At which thickness of a film with (010) faces does the mean nearest-neighbour distance of HfNi (Cmcm) reach 2.5968 Å, within 0.0020 Å? Calculations with PET-OMAD-S in UPET answer this. Only the settings 4.9, 9.7, 14.6 and 19.4 Å are available for runs.

Starting at 9.7 Å, the calculation gives 2.5831 Å. This lies below the target. To see which way the value moves, a second run is made at 4.9 Å, which gives 2.5497 Å.

Going in the other direction, the next run at 14.6 Å gives 2.5921 Å. The last step went the right way but not far enough, so the next run is at 19.4 Å, further on. It gives 2.5968 Å. The result lies within the tolerance, and the search stops here.